## Searching among crystals of three elements for a prescribed Debye temperature

Calculations with PET-OMAD-S in UPET 0.3.1 are performed on one candidate at a time to find which of 10 crystals of three elements has a Debye temperature of 563 K, within 10 K. The volume per atom of each candidate, known from earlier calculations, is listed in the following table.

| candidate | volume per atom (Å³) |
|---|---|
| CaAuBi (half-Heusler) | 26.675 |
| GaBAs2 (R3m) | 17.962 |
| ScGaN2 (Cm) | 12.389 |
| Ga4SbAs3 (P-43m) | 24.112 |
| Nb4CN2 (I4/mmm) | 11.911 |
| Ta2NbN3 (R32) | 10.648 |
| GaInAs2 (P3m1) | 25.497 |
| MgZn2Te3 (I-4m2) | 29.698 |
| Pd4SeS7 (R3) | 17.114 |
| K4ClF3 (Pm-3m) | 22.617 |

Earlier results indicate that, within crystals of three elements, the Debye temperature mostly falls as the volume per atom rises: those with a larger volume per atom have a lower Debye temperature. The search was directed on this basis. For Ta2NbN3, the first crystal calculated, the Debye temperature comes out as 586 K. This result is too high, so a crystal with a larger volume per atom is taken next: ScGaN2, with a volume per atom of 12.389 Å³. It gives 501 K. Linear estimation based on the previous two results points to a volume per atom of about 11.119 Å³. Accordingly, Nb4CN2, with 11.911 Å³, is calculated next, giving 556 K. The candidate meeting the target is Nb4CN2, with 556 K.